## Strain along [110] under uniaxial stress required for a target volume per atom in SiO2 (I-42d)

The aim was a volume per atom of 15.49 Å³ for SiO2 (I-42d), with a tolerance of 0.03 Å³, reached by varying the strain along [110] under uniaxial stress. All runs were done in the unnamed code at the HISS level. Runs were available for 0, +1, +2 and +3 %, and only for these.

The first run, at +2 %, gave 15.83 Å³. The result up to this point was too high, and stretching a crystal usually gives it more volume. The search accordingly moved to +1 %, where the value was 15.67 Å³. A straight line through the last two runs reached the target at about −0.1 %. The nearest available setting was 0 %, which gave 15.49 Å³. This lay close enough to 15.49 Å³, and the search was ended after three runs.